The aim of this numerical experiment is to find, among 13 crystals that contain tungsten, one whose transverse speed of sound is 4.00 km/s within 0.09 km/s. The transverse speed of sound is calculated with PET-MAD-S 1.6 in UPET, one candidate at a time.

The candidates are listed below together with their mean atomic mass, which is known beforehand.

| candidate | structure | mean atomic mass (u) |
|---|---|---|
| TiRu2W | P4/mmm | 108.46 |
| NbW3 | Cmmm | 161.11 |
| Ta2W2Mo | Fmm2 | 165.11 |
| TiAlIrW | F-43m | 112.73 |
| HfWC2 | P4/mmm | 96.59 |
| NbWSi2Ge2 | C2/m | 79.70 |
| WMo5N6 | C2/m | 62.30 |
| TiW2MoSi5 | Cm | 72.44 |
| Ta3W | Fm-3m | 181.67 |
| TiVW2C2 | Pm | 81.75 |
| ZrWMo2N4 | P2/m | 65.37 |
| TaWGe4 | P4/mmm | 109.22 |
| Cs2TiWCl6 | P-3m1 | 71.02 |

The choice of candidate follows a trend seen in earlier results for crystals that contain tungsten: where the mean atomic mass is higher, the transverse speed of sound is mostly lower.

The calculation for Cs2TiWCl6, the first candidate, yields 1.78 km/s. This is too low, so the next candidate should have a lower mean atomic mass. We choose WMo5N6, whose mean atomic mass is 62.30 u, and obtain 3.98 km/s. This lies within the tolerance around the target of 4.00 km/s, so this crystal is the one sought, found after two runs.